# Finding the strain along [010] under uniaxial stress that gives GeSn3O8 (C2/m) its target minimum direct gap

This memo tracks a search: for GeSn3O8 (C2/m), what strain along [010] under uniaxial stress brings the minimum direct gap to 0.92 eV within 0.01 eV? Each run uses PBEsol in VASP. For this study, runs are limited to -2.4, -1.6, -0.8 and 0 %, with nothing in between.

First up is 0 %, giving 0.88 eV.

Too low at the very first setting, which was already at the edge of the range. So the search can only continue on one side, and -0.8 % is the next stop. It returns 0.94 eV. Between -0.8 % and 0 % the result crosses 0.92 eV, but there is no setting in between, and neither end is close enough. We report -0.8 %, which gives 0.94 eV. A linear estimate places the target near -0.53 %.